Which of the crystals that contain indium has the wanted band gap

Which of these 15 crystals that contain indium reaches a band gap of 0.40 eV within 0.07 eV? Running them in turn with LDA in GPAW. Before these runs, all structures were relaxed with PBE+D3(BJ).

Known mean atomic mass for each candidate:

```
candidate  structure  mean atomic mass (u)
Ga3InSe4        P3m1                  80.0
InB7N8          Cmm2                  18.9
InB3P2N2        Pmm2                  29.7
LiInNCl          R3m                  42.8
Ga3InS4         P3m1                  56.5
In2BrClO2       Pmm2                  62.8
Ga3InSe3S       P3m1                  74.1
InTe            C2/m                 121.2
NaInI4          P3m1                 107.6
In2SeS         P-3m1                  85.2
NaIn2CuI8       P3m1                 110.9
AlInTeSe          Pm                  87.1
In2Se3          Imm2                  93.3
Ga3InTe4        P3m1                 104.3
InSbTe3          P-1                 123.9
```

Earlier results on crystals that contain indium: as the mean atomic mass rises, the band gap mostly falls. A higher mean atomic mass usually means a smaller band gap. This guides which candidate to try.

Started with InSbTe3. Got 0.00 eV.

This is below the target, so a crystal with a lower mean atomic mass is next: NaInI4, with 107.6 u. It gives 0.00 eV.

Too low a result points to a lower mean atomic mass, and In2Se3, at 93.3 u, is calculated next, yielding 0.00 eV.

Under target, so lower mean atomic mass next. Candidate Ga3InSe3S, mean atomic mass 74.1 u. Result: 0.48 eV.

Linear estimate for mean atomic mass: 77.3 u. Ga3InSe4 is closest among those left, with 80.0 u. Value 0.41 eV.

The crystal we looked for is found. The search ends.